Which of these 10 crystals that contain mercury has a formation energy of -1.99 eV/atom, within 0.02 eV/atom? To find out, we calculate the formation energy candidate by candidate, with r2SCAN in the unnamed plane-wave code. Each candidate comes with a known mean atomic mass, listed here.

| candidate | structure | mean atomic mass (u) |
|---|---|---|
| Hg3PbS4 | P-43m | 117.15 |
| Hg4TeS3 | P-43m | 128.27 |
| Mg3Zn2HgO6 | P3m1 | 41.69 |
| Zn3HgTe4 | P-43m | 113.39 |
| Y4CdAgHg2 | R-3m | 122.14 |
| ZnHgO2 | P3m1 | 74.49 |
| ZnCd2Hg2S5 | Cm | 85.17 |
| MgZnCd6Hg2Se10 | P1 | 97.75 |
| MgZnHgTe3 | Imm2 | 112.18 |
| CuHgPb2O4 | P4/mmm | 92.82 |

In earlier results for crystals that contain mercury, crystals whose mean atomic mass is higher mostly have a formation energy that is higher. This gives us a reasonable order in which to try the candidates.

1. We start the search with Hg3PbS4 and obtain -0.26 eV/atom.
2. This is too high, so we turn to a crystal with a lower mean atomic mass: Mg3Zn2HgO6, whose mean atomic mass is 41.69 u. It gives -1.99 eV/atom.

This is close enough to the target, so we have found the crystal in question.